For NaFe4Sb12 (Im-3), the question is what biaxial strain in the (001) plane gives a mean nearest-neighbour distance of 2.6244 Å, within 0.0020 Å. Runs at different settings were calculated in VASP with PBE. It should be kept in mind that runs are possible only at 0, +1.5, +3 and +4.5 %.

The first run, at 0 %, gives 2.6109 Å. At this stage the value is too low. Since stretching a crystal usually moves its atoms apart, the search moved to +3 %, and the calculation there gave 2.6363 Å. From the last two runs, a straight line would reach the target near +1.6 %. Since the nearest available setting is +1.5 %, the next run uses it and gives 2.6234 Å. Since this lies within the tolerance, no further runs are needed.

The following table gathers every run from this section, listed in the order they were made.

| strain (%) | mean nearest-neighbour distance (Å) |
|---|---|
| 0 | 2.6109 |
| 3 | 2.6363 |
| 1.5 | 2.6234 |